The question is at which strain along [11-20] under uniaxial stress the volume per atom of GaIn5N6 (P3m1) reaches 14.879 Å³, within 0.010 Å³. Calculations with r2SCAN in VASP answer it. Runs are available only at -3, -2, -1 and 0 %.

Starting at 0 %, the calculation gives 14.941 Å³. The last result was too high. The next setting was chosen on the side indicated by a known effect. That effect is that stretching a crystal usually gives it more volume. With −2 %, the value is 14.818 Å³. A straight line through the last two results meets the target near −1.0 %. The run at −1 % gives 14.881 Å³. The target of 14.879 Å³ is reached within the tolerance. The search ends here after three runs.